The strain normal to the plane of In6As5P (P3m1) depends on the biaxial strain in the (0001) plane. The setting at which it reaches 1.45 %, within 0.20 %, is located here by calculations with PBEsol in the unnamed code. Calculations can be performed only at the following settings: -2.4, -1.2, +1.2 and +2.4 %.

The first run, at +1.2 %, gives -0.85 %. The value obtained so far is too low. Since a crystal that is stretched in a plane usually gets thinner across it, the next run is made at -1.2 %, which gives 0.75 %. On a linear estimate from the preceding two runs, the target should be met near -2.2 %. The next run is at -2.4 %, the nearest setting available, and gives 1.53 %. It agrees with the target of 1.45 % within the tolerance, which concludes the search.